Here the task is to tune the pressure until the Debye temperature of TiC (rock salt) is 951 K, within 2 K. The runs are done with PBEsol in Quantum ESPRESSO. In this exercise, calculations are limited to 0, 3, 6 and 12 GPa.

We start at 0 GPa and get 941 K.

Our first run sat at the end of the range of settings, and its value came out too low. Only settings on one side remain, so we try 3 GPa next, which gives 952 K. We are within the tolerance now, so the search stops here after two runs.